### Protocol: finding a chosen minimum direct gap within a set of films with (010) faces

The task is to find, among 10 films with (010) faces, one with a minimum direct gap of 1.0 eV ± 0.1 eV. Candidates are calculated one after another with PBEsol in VASP. The mean nearest-neighbour distance of each candidate is known from earlier calculations and is listed in the table below.

```
candidate        crystal structure    film  mean nearest-neighbour distance (Å)
Y2ScAlN4(010)                 C2/m   4.9 Å                                 2.08
AlGa2AsP2(010)                  Cm   3.9 Å                                 2.31
LiInSe2(010)                Pna2_1  12.6 Å                                 2.52
Au2S3(010)                    Fdd2   3.5 Å                                 2.18
GaInAsP(010)                    Pm  18.3 Å                                 2.42
Ga3In2As5(010)                  Cm   6.2 Å                                 2.49
Al2In2AsN3(010)                 Cm   3.5 Å                                 1.94
GaIn3As2P2(010)                 Cm   6.2 Å                                 2.47
SnSiO4(010)                     Pc  10.7 Å                                 1.69
Al3SbAsP(010)                   Cm   6.1 Å                                 2.42
```

The choice of candidates is guided by a trend seen in earlier results for films with (010) faces: where the mean nearest-neighbour distance is larger, the minimum direct gap is mostly smaller.

The first run is for GaIn3As2P2(010) and gives 0.7 eV. The value is too low, so the search turns to a smaller mean nearest-neighbour distance: GaInAsP(010), at 2.42 Å, gives 0.9 eV. The result matches the target of 1.0 eV within the tolerance, and this crystal is the one sought. The search ends after two runs.